Choosing the pressure to tune the density of Zr3PbO4F6 (Fm-3m)

Question: which pressure gives Zr3PbO4F6 (Fm-3m) a density of 7.205 g/cm³, to within 0.030 g/cm³? Runs with Quantum ESPRESSO at the PBEsol level settle it. No setting other than 0, 4, 8, 12 and 16 GPa can be run.

The run at 0 GPa comes first and gives 6.767 g/cm³. 4 GPa is run next, because the value is too low and pressure raises the density. It gives 6.919 g/cm³. A straight line through the last two runs reaches the target near 11.5 GPa. The nearest available setting, 12 GPa, gives 7.192 g/cm³. This lies close enough to the target of 7.205 g/cm³, and the search is complete after three runs.